## Locating a crystal with a set formation energy among crystals that contain molybdenum

This report covers a search among 8 crystals that contain molybdenum for a formation energy of −0.16 eV/atom within 0.01 eV/atom. Each candidate is calculated separately with vdW-DF3-opt1 in Quantum ESPRESSO. For guidance, the mean atomic mass of each candidate is known and tabulated here.

| candidate | mean atomic mass (u) |
|---|---|
| Ta5Mo3 (P4/mmm) | 149 |
| MoSi2 (P6_222) | 51 |
| Nb5Mo3 (P4/mmm) | 94 |
| Mo3Si4Ge2 (C2) | 61 |
| Mo3SiGe5 (C2) | 75 |
| MoGe2 (P6_222) | 80 |
| InMo3 (P4/mmm) | 101 |
| MoSiGe (P3_212) | 66 |

Earlier results for crystals that contain molybdenum show that those with a higher mean atomic mass mostly have a higher formation energy. This guides the choice of candidates.

The search begins with MoSi2, for which the result is −0.46 eV/atom. Since the result is below target, Nb5Mo3 is chosen for its higher mean atomic mass of 94 u. It gives −0.11 eV/atom. A straight line through the last two results puts the target at a mean atomic mass of about 88 u. Of the remaining candidates, MoGe2 (80 u) is nearest. It gives −0.12 eV/atom. This is too high, so a crystal with a lower mean atomic mass is next: Mo3SiGe5, with 75 u. It gives −0.16 eV/atom. This is the crystal that was looked for, and the search ends.